## Density screening of crystals that contain tin

Goal: pick, from 10 crystals that contain tin, a crystal with a density of 6.16 g/cm³ within 0.05 g/cm³. The density comes from rev-vdW-DF2 runs in VASP, one candidate at a time.

Each candidate's mean atomic mass is already known and appears below.

| candidate | structure | mean atomic mass (u) |
|---|---|---|
| Sn8SeS7 | Fmm2 | 78.32 |
| HgSnTeS | Pmn2_1 | 119.74 |
| ZrSnS4 | C2/m | 56.36 |
| Cd2CuSn3O6 | P4mm | 61.71 |
| GeSn3O6 | R3 | 52.48 |
| SnF2 | P2_12_12_1 | 52.24 |
| GeSnSb2Se5 | R3m | 92.19 |
| CdSnTeS | R3m | 97.69 |
| Sn2SeS | Amm2 | 87.11 |
| WSnS4 | P2/m | 71.80 |

Earlier results show a trend within crystals that contain tin. A higher mean atomic mass mostly comes with a higher density, which points to the next candidate.

1. Starting with GeSnSb2Se5, we obtain 5.71 g/cm³.
2. The result falls short of the target. We move to a higher mean atomic mass and take CdSnTeS (97.69 u), which yields 6.20 g/cm³.

This crystal satisfies the target of 6.16 g/cm³ within the tolerance, and the search closes after two runs.